### Screening crystals of space group R-3m that contain nitrogen for a target minimum direct gap

The question here is which of 16 crystals of space group R-3m that contain nitrogen has a minimum direct gap of 3.539 eV, within 0.100 eV. The minimum direct gap is calculated one candidate at a time with SCAN in VASP 6.6.1.

Earlier calculations provide the mean nearest-neighbour distance for every candidate, as summarised below.

| candidate | mean nearest-neighbour distance (Å) |
|---|---|
| CaCN2 | 1.5334 |
| NaTaN2 | 2.1968 |
| ScInN2 | 2.2719 |
| MgHfN2 | 2.2066 |
| GaInN2 | 2.1895 |
| YInN2 | 2.3828 |
| YScN2 | 2.3398 |
| MgTiN2 | 2.1076 |
| InAlN2 | 2.1369 |
| MgZrN2 | 2.2357 |
| ScAlN2 | 2.1128 |
| GaAl3N4 | 2.0302 |
| Sc3GaN4 | 2.2061 |
| YAlN2 | 2.2040 |
| GaAlN2 | 2.0485 |
| NaNbN2 | 2.2142 |

In earlier results for crystals of space group R-3m that contain nitrogen, crystals with a larger mean nearest-neighbour distance were mostly found to have a smaller minimum direct gap. This is taken into account when selecting the next candidate.

A first calculation, for NaNbN2, yields 1.418 eV. That is below the target, so we choose GaAl3N4, whose mean nearest-neighbour distance of 2.0302 Å is smaller. It gives 4.586 eV. Following a straight line through the last two results, the target should lie near a mean nearest-neighbour distance of 2.0910 Å. The closest remaining candidate, MgTiN2 at 2.1076 Å, gives 1.705 eV. From a linear estimate through the last two results, the target lies near a mean nearest-neighbour distance of 2.0583 Å. The closest remaining candidate is GaAlN2, at 2.0485 Å, which gives 3.497 eV. Since this is within the tolerance of the target, no further crystals need to be examined.